**Finding the pressure for a target density in MgB2 (P6/mmm)**

For MgB2 (P6/mmm), the density depends on the pressure. This search finds the pressure that gives a density of 2.68 g/cm³, within 0.01 g/cm³. The calculations are done with PET-OMAD-S in UPET 0.3.1. Calculations are restricted to the settings 0, 3, 6 and 9 GPa.

The search starts at 6 GPa. The result is 2.79 g/cm³. The value so far is too high. Since pressure raises the density, the next setting is taken from the side this points to. That setting is 3 GPa. It gives 2.74 g/cm³. The linear estimate through the two latest points is −0.6 GPa. Rounded to an available setting, this is 0 GPa. The calculation there gives 2.68 g/cm³. The target of 2.68 g/cm³ is reached within the tolerance. The search stops after three runs.